## Matching a wanted lattice parameter b among crystals of space group Pmm2 that contain hydrogen

Among 10 crystals of space group Pmm2 that contain hydrogen, we look for one whose lattice parameter b is 3.66 Å, give or take 0.03 Å, using PBEsol in GPAW to calculate one candidate after another.

The mean atomic mass of every candidate is already known and listed below.

| candidate | mean atomic mass (u) |
|---|---|
| YGaTe2H2 | 69 |
| V2SnPbH2 | 72 |
| ZrV2SnH2 | 52 |
| LaGaTe2H2 | 78 |
| ScGaTe2H2 | 62 |
| ScAlTe2H2 | 55 |
| ScInTe2H2 | 69 |
| V2GeSnH2 | 49 |
| GaInTe2H2 | 74 |
| TiHClO | 25 |

Within crystals of space group Pmm2 that contain hydrogen, earlier results link a higher mean atomic mass to a larger lattice parameter b in most cases. That link steers the choice. The first candidate is YGaTe2H2, with a lattice parameter b of 4.18 Å. The value is above the target, so the next choice is V2GeSnH2, with a lower mean atomic mass of 49 u, and it gives 3.74 Å. The result is too high. Aiming lower, we pick a candidate with a lower mean atomic mass, namely TiHClO with 25 u, and obtain 2.99 Å. The search ends without a match. Going by the results so far and the rule that steered the search, the crystal sought should have a mean atomic mass between 25 u and 49 u, yet none of the untried candidates falls in that range. The closest result came from V2GeSnH2, at 3.74 Å.